The elastic constant C11 of crystals that contain bismuth: a screening for a specified value

This search aims to identify, among 10 crystals that contain bismuth, one whose elastic constant C11 equals 312 GPa within 8 GPa. The elastic constant C11 of each candidate is computed individually with PBEsol in VASP.

The table below lists the formation energy of each candidate, as obtained in earlier calculations.

| candidate | structure | formation energy (eV/atom) |
|---|---|---|
| Au2SnBi | P-6m2 | −0.12 |
| NiBi | NiAs type | −0.06 |
| TiBiO3 | cubic perovskite | −2.10 |
| KBiO3 | cubic perovskite | −1.17 |
| AlBiO3 | R3c | −2.21 |
| Ni2BiAs | P-6m2 | −0.13 |
| Cs2LiBiCl6 | Fm-3m | −1.66 |
| LuNiBi | half-Heusler | −0.66 |
| Bi2SO2 | I4/mmm | −1.05 |
| CdBi2O6 | P-31m | −0.92 |

In earlier results for crystals that contain bismuth, the formation energies and elastic constants C11 mostly move in opposite directions: a higher formation energy goes with a lower elastic constant C11. The search draws on this.

For Bi2SO2, the first candidate, the result is 173 GPa. This is below the target, so a crystal with a lower formation energy is taken next. The choice is AlBiO3, whose formation energy is −2.21 eV/atom, and it gives 309 GPa. After two runs, AlBiO3 is found to meet the target, with 309 GPa.